**Picking out one of the crystals that contain boron by its volume per atom**

We're looking among 15 crystals that contain boron for one with a volume per atom of 20.70 Å³, to within 0.80 Å³. We work through them one by one, using PBE in the unnamed code.

Here's the mean atomic mass of each candidate, which we already know:

\begin{tabular}{lr}
\hline
candidate & mean atomic mass (u) \\
\hline
SiB (P4/mmm) & 19 \\
Sr3BBi (Pm-3m) & 97 \\
In2B (R3m) & 80 \\
BBi2 (Pnnm) & 143 \\
LiSi2B3 (P6/mmm) & 16 \\
B3As4 (P6/mmm) & 47 \\
CrB3 (I4/mmm) & 21 \\
K2SiB2 (Immm) & 26 \\
MgB2 (P-4m2) & 15 \\
BSe3 (Cu3Au type) & 62 \\
B3C2 (R-3m) & 11 \\
InB2As3 (P-3m1) & 60 \\
PbB2 (P-6m2) & 76 \\
TiB2 (P4/mmm) & 23 \\
BO (P2\_13) & 13 \\
\hline
\end{tabular}

Earlier results for crystals that contain boron show that those with a higher mean atomic mass mostly have a larger volume per atom. We can use that to guide the choice.

Starting with SiB, the result is 10.93 Å³. Too low. Next is PbB2, whose mean atomic mass is higher at 76 u, and it gives 14.48 Å³. This is too low. A crystal with a higher mean atomic mass is next. This is Sr3BBi, with a mean atomic mass of 97 u. It gives 33.63 Å³. A linear estimate from the last two runs points to a mean atomic mass of around 83 u. So next is In2B, at 80 u, and the result is 20.15 Å³. This crystal fits, and the search ends after four runs.